Which of 8 sheets that contain lithium has an electron affinity of 4.608 eV, within 0.200 eV? We calculate the electron affinity with PBE+D3(BJ) in Quantum ESPRESSO, one candidate at a time.

We already know the band gap of each candidate from earlier calculations:

```
candidate          form  band gap (eV)
LiAuI4         2 layers            0.6
LiGaCl4        2 layers            3.3
LiBrO4     single layer            3.2
LiPH2O2    single layer            5.4
LiBiCl4        3 layers            2.9
LiClO4     single layer            5.9
LiIO4          2 layers            2.0
Li2TeO3    single layer            3.9
```

Earlier results for sheets that contain lithium link the two properties the opposite way: a larger band gap mostly comes with a smaller electron affinity. This holds for sheets that contain lithium, and we use it to guide the choice.

First up is LiIO4, with an electron affinity of 6.344 eV. The result is too high. We move to a larger band gap and take LiGaCl4 (3.3 eV). It gives 4.498 eV. It meets the target within the tolerance. We have found our crystal.